Goal: find which of 13 crystals of four elements has a maximum zone-centre phonon frequency without LO shift of 515.4 cm⁻¹, within 40.0 cm⁻¹. Candidates are calculated one at a time with rVV10 in the unnamed plane-wave code.

Each candidate's mean atomic mass is known beforehand:

```
candidate            mean atomic mass (u)
Ga2B2AsN3 (Pmm2)                     34.8
ZnGeSn2O4 (P4/nmm)                   54.9
Cr2SiGeSe6 (R3)                      67.9
In3GeSbSe7 (P3m1)                    91.0
Cr2SiGeTe6 (R3)                      97.0
AlB2AsN2 (Cm)                        25.3
Sc3GeSbSe7 (P3m1)                    73.5
GeSnBi4Se8 (C2/m)                   118.5
Ga2GeBi2Te7 (P-3m1)                 126.9
ZrWTe2S2 (P-6m2)                     99.1
ScPbPBr2 (P-6m2)                     88.6
GeBiSbTe4 (R3m)                     130.5
HfTiSe2S2 (P2/m)                     74.7
```

In earlier results for crystals of four elements, the maximum zone-centre phonon frequency without LO shift is mostly lower where the mean atomic mass is higher. This is used to pick candidates. ZrWTe2S2 comes first and gives 382.9 cm⁻¹. The result is below the target, so the next candidate has a lower mean atomic mass. ScPbPBr2, at 88.6 u, gives 379.6 cm⁻¹. With ScPbPBr2, the value moved away from the target despite the guide, so mean atomic mass does not account for everything. Further candidates follow. Since the value is too low, we pick HfTiSe2S2, whose mean atomic mass is lower at 74.7 u. The result is 310.3 cm⁻¹. HfTiSe2S2 goes against the expected trend and lands further from the target, so more than mean atomic mass matters here. The search continues. Since the value is too low, we pick ZnGeSn2O4, whose mean atomic mass is lower at 54.9 u. The result is 535.0 cm⁻¹. This is the crystal that was looked for, and the search ends.